For Ag2HgSiTe3O (Cm), the question is which share of Te replaced by Se gives a volume per atom of 28.27 Å³, within 0.20 Å³. Calculations with r2SCAN, run in VASP, are used to answer it. Keep in mind that runs exist only for 0, 33.3, 66.7 and 100 %, so the answer must be one of these settings.

A first calculation at 33.3 % yields 26.95 Å³. That lies too low. To learn which way the value moves, a second run is made at 66.7 %. It gives 24.29 Å³. The value moved away from the target, so the next calculation goes the other way, to 0 %. The result is 28.33 Å³. Since this lies within the tolerance, the search is finished. Exactly 28.27 Å³ would lie at about 1.4 %, according to an interpolation between the runs.